Out of 11 crystals of space group I4mm that contain nitrogen, I looked for one with an elastic constant C13 of 127.54 GPa, within 3.00 GPa. Each candidate was calculated in turn using SevenNet-0 in SevenNet. Earlier calculations give the formation energy for every candidate, as shown in the following table.

```
candidate   formation energy (eV/atom)
HfTi2N2O                        -1.989
AlGaInN3                        -0.276
ZrNbCrN3                        -0.991
ZrHf2CN2                        -1.536
ZrTiMoN3                        -1.171
ZrTiCrN3                        -1.247
HfTa2Nb2N5                      -1.210
Zr2HfCN2                        -1.502
ZrHfTiN3                        -1.755
YScInN3                         -1.123
ZrTiVN3                         -1.419
```

Previous results indicate that, for crystals of space group I4mm that contain nitrogen, those with a higher formation energy tend to have a lower elastic constant C13. I used this to select the candidates. For the first candidate, HfTa2Nb2N5, the elastic constant C13 is 226.79 GPa. Since the result is too high, I moved to AlGaInN3, whose formation energy is higher at -0.276 eV/atom, and this gives 113.95 GPa. As this is too low, a crystal with a lower formation energy was needed, and ZrNbCrN3, at -0.991 eV/atom, gives 122.43 GPa. Since the result is too low, I moved to YScInN3, whose formation energy is lower at -1.123 eV/atom, and this gives 111.41 GPa. For YScInN3 the value went the wrong way, which shows that the formation energy does not decide everything. The search carries on from here. Since the result is too low, I moved to ZrTiMoN3, whose formation energy is lower at -1.171 eV/atom, and this gives 128.05 GPa. Since this is within the tolerance, the search ended here with the crystal that was being looked for, having needed five runs.